# Matching a target band gap within crystals of space group R3m

Task: among 9 crystals of space group R3m, find one with a band gap of 1.8 eV, within 0.1 eV. Method: GLLB-SC. Program: GPAW 26.7.0. One candidate per run. The structures used here come from a relaxation with PBEsol. That step came first.

Each candidate's mean atomic mass is already available:

```
candidate  mean atomic mass (u)
MgHgSe2                      96
Ga2AsP                       61
Hf4TeS7                      89
GeSe                         76
ZnBeS2                       35
GeSnTeSe                     99
GaInP2                       62
MgZnSe2                      62
MgCdSe2                      74
```

Among crystals of space group R3m, a higher mean atomic mass mostly goes with a smaller band gap, according to earlier results. We use this to choose the next candidate. The search starts with GeSnTeSe. Result: 0.4 eV. This is too low. The next choice is GeSe, whose mean atomic mass is lower, at 76 u. It gives 0.5 eV. The result is too low. Next is a crystal with a lower mean atomic mass: GaInP2, with 62 u. It gives 1.5 eV. A straight line through the last two results puts the target at a mean atomic mass of about 58 u. Closest among those left is Ga2AsP (61 u), which gives 1.8 eV. The result is within the tolerance. This crystal is the answer. The search took four runs.